**Adjusting biaxial strain in the (10-10) plane to reach a target volume per atom in Cs2PtC2 (P-3m1)**

This search finds the biaxial strain in the (10-10) plane that brings the volume per atom of Cs2PtC2 (P-3m1) to 29.44 Å³, with a tolerance of 0.03 Å³. All runs were done with PBE in Quantum ESPRESSO 7.5. Only the settings -2.25, -1.5, -0.75 and 0 % can be used here, so any value in between has to be judged from these runs.

Starting at 0 %, we obtain 29.92 Å³. The current value is too high, and stretching a crystal usually gives it more volume. This points to -0.75 % as the next setting. The run gives 29.68 Å³. The last two runs suggest, by a straight line, a setting of about -1.50 %. At -1.5 %, the closest available, the result is 29.44 Å³. That meets the target within the tolerance, which ends the search after three runs.